Search over pressure for a chosen longitudinal speed of sound of TiSi2 (Fddd)

At what pressure does the longitudinal speed of sound of TiSi2 (Fddd) come to 9.116 km/s within 0.030 km/s? I determined this with PBEsol calculations in VASP. The available runs cover 0, 4, 8 and 12 GPa and nothing in between.

The run at 0 GPa comes out at 8.667 km/s.

My first run used a setting at one end of the available range, and the value came out too low. That left only the settings on one side. I ran 4 GPa next, and it gave 8.912 km/s.

From a straight line through the last two runs I expect the target near 7.3 GPa, so I go to 8 GPa, the closest available. The result is 9.130 km/s.

This lies close enough to the target of 9.116 km/s, and I stopped after three runs.